Locating a target maximum zone-centre phonon frequency without LO shift among crystals that contain oxygen

A maximum zone-centre phonon frequency without LO shift of 737 cm⁻¹, within 10 cm⁻¹, is sought among 10 crystals that contain oxygen, calculating the candidates one by one with PET-OMat-S in UPET 0.3.1.

Earlier calculations give the mean nearest-neighbour distance of each candidate, as listed in the table below.

| candidate | structure | mean nearest-neighbour distance (Å) |
|---|---|---|
| Cr3SnO8 | Pmmm | 1.9513 |
| Sr2PdIrO6 | I4/m | 2.1098 |
| LaFeAs2O6 | R3m | 1.8972 |
| Li2VZnO4 | P-6m2 | 1.9287 |
| TiO2 | P4_2/mnm | 1.9622 |
| Y3MnO6 | P-62m | 2.0724 |
| Zn2CdHgO4 | P3m1 | 2.0548 |
| Hf3VO8 | P-4m2 | 2.0356 |
| Mg2VAlO6 | Cc | 1.8141 |
| SiO2 | rutile | 1.7737 |

Since earlier results for crystals that contain oxygen mostly pair a larger mean nearest-neighbour distance with a lower maximum zone-centre phonon frequency without LO shift, the search is steered accordingly.

1. First, Zn2CdHgO4 is calculated, giving 542 cm⁻¹.
2. This result is too low, so a crystal with a smaller mean nearest-neighbour distance is taken next: LaFeAs2O6, with a mean nearest-neighbour distance of 1.8972 Å. It gives 741 cm⁻¹.

The crystal sought is thus found, its value meeting the target of 737 cm⁻¹ within the tolerance.